## Biaxial strain in the (0001) plane needed for a chosen density in Ti4MoN5 (R-3m)

For Ti4MoN5 (R-3m), we look for the biaxial strain in the (0001) plane that brings the density to 6.05 g/cm³, to within 0.01 g/cm³, using PBE calculations in VASP 6.6.1. The available settings are limited to -2, -1, 0, +1 and +2 %.

First up is −2 %, giving 6.27 g/cm³. 0 % comes next, because the value is too high and stretching a crystal usually lowers its density. This run gives 6.12 g/cm³. A linear estimate from the last two runs points to about +0.9 %. The closest setting we can use is +1 %, and it gives 6.05 g/cm³. This is close enough to 6.05 g/cm³, and the search ends.